Locating a prescribed minimum direct gap within crystals of space group Cm that contain sulfur

Target: a minimum direct gap of 0.896 eV, within 0.100 eV. Candidates: 15 crystals of space group Cm that contain sulfur. Method: mBJ in VASP, one candidate per run. The structures used here come from a prior relaxation with PBEsol.

The mean atomic mass of every candidate is already known and is listed below.

\begin{tabular}{lr}
\hline
candidate & mean atomic mass (u) \\
\hline
MgCdS2 & 50.21 \\
TiSn3Se2S6 & 62.86 \\
MgHg3Se2S2 & 106.02 \\
Zn2SeS & 60.45 \\
MgZn3Se2S2 & 55.31 \\
Hg2SeS & 128.05 \\
Pt4Se3S5 & 98.13 \\
Zn5CdSe3S3 & 64.37 \\
MgZn3Hg2S6 & 67.83 \\
Ge2BiSbS5 & 70.70 \\
Zn4TeS3 & 60.66 \\
Cd3Hg3SeS5 & 98.19 \\
MgCd3Se2S2 & 72.95 \\
Sn4Se3S5 & 72.67 \\
MgPb3Se2S2 & 108.50 \\
\hline
\end{tabular}

The search is guided by earlier results for crystals of space group Cm that contain sulfur, in which a higher mean atomic mass mostly came with a smaller minimum direct gap.

The search starts with MgCd3Se2S2, which gives 2.582 eV. Too high. A crystal with a higher mean atomic mass is chosen, MgHg3Se2S2 (106.02 u), and gives 0.992 eV. The target is met by MgHg3Se2S2, at 0.992 eV, after two runs.